The question here is which of 12 crystals of space group P3m1 has a density of 13.258 g/cm³, within 0.400 g/cm³. We calculate the density one candidate at a time, with PBE in Quantum ESPRESSO. We already have the mean atomic mass of all candidates. Here it is:

```
candidate   mean atomic mass (u)
Sc2CS                         33
Zr3HfV2Re6                   139
Si5Sn7                        81
Al2GaP2N                      33
Si6GeSn                       45
ZnHgS2                        83
HfSi7C8                       29
Al2GaSbN4                     38
Ta2V2CN3                      65
WGeC2                         70
Cd2HgS3                       87
Co7Ir3                        99
```

In earlier results for crystals of space group P3m1, the density was mostly higher where the mean atomic mass was higher. We use that to pick the next candidate.

To begin, we calculate HfSi7C8 and obtain 4.374 g/cm³. Since we fell short, the next choice is Co7Ir3, with a higher mean atomic mass of 99 u. Its result is 13.339 g/cm³. The result lies within the tolerance, which makes this crystal the answer.